The question here is which shear strain between [001] and [100] gives Zr2FeB2 (P4/mbm) a mean nearest-neighbour distance of 2.2219 Å, to within 0.0007 Å. Calculations with PBE, run in GPAW 26.7.0, are used to answer it. The possible settings for a run are limited to 0, +1.2, +2.4 and +3.6 %, so the answer has to be found among these values.

The first run, at +2.4 %, gives 2.2119 Å. The value lies below the target, and a single point does not tell the direction, so we try +1.2 % next and obtain 2.2167 Å. From the last two results a linear estimate of -0.1 % follows. The nearest available setting to this is 0 %, which gives 2.2215 Å. The target is reached at 0 %, where the calculation gives 2.2215 Å. In all, three runs were made.

The following table gathers the runs described so far, listed in the sequence in which they were performed.

| strain (%) | mean nearest-neighbour distance (Å) |
|---|---|
| 2.4 | 2.2119 |
| 1.2 | 2.2167 |
| 0 | 2.2215 |